Task: among 13 crystals that contain zirconium, find one with a Young's modulus of 173.0 GPa ± 10.0 GPa. Candidates are calculated one by one with PET-MAD-S 1.6 in UPET.

From earlier calculations, the volume per atom is available for every candidate. These values are tabulated below.

| candidate | volume per atom (Å³) |
|---|---|
| ZrRuTe (half-Heusler) | 20.811 |
| Zr3Si3N8 (R3) | 11.707 |
| ZrSi2Ge3N8 (C2) | 11.184 |
| ZrHfAs2P2 (Pm) | 17.850 |
| ZrAs (rock salt) | 20.414 |
| Zr4VC5 (R-3m) | 12.261 |
| ZrNb3N4 (R-3m) | 11.129 |
| ZrHfSi2 (P4/mmm) | 19.124 |
| Zr3HfN4 (P-6m2) | 11.901 |
| ZrTaV4 (Pmma) | 15.755 |
| ZrHf3N4 (Cmmm) | 11.763 |
| Zr3NbSi2Ge2 (Pm) | 17.559 |
| Zr4GeP7 (Pm) | 17.101 |

Previous results show that, for crystals that contain zirconium, the volumes per atom and Young's moduli mostly move in opposite directions: a larger volume per atom goes with a lower Young's modulus. The choice was made accordingly. The search begins with ZrAs, which gives 140.2 GPa. The value falls short of the target. A smaller volume per atom is chosen, that of ZrHfSi2 (19.124 Å³), giving 118.1 GPa. The result for ZrHfSi2 moved away from the target, against the rule of thumb. The volume per atom is therefore not all that counts. The search is continued. To raise the value, Zr3NbSi2Ge2 is calculated (volume per atom 17.559 Å³, smaller): 203.1 GPa. By the linear estimate, the volume per atom should be about 18.113 Å³. Nearest among the remaining crystals: ZrHfAs2P2, 17.850 Å³, giving 179.7 GPa. The crystal sought is therefore this one. No further candidates were examined.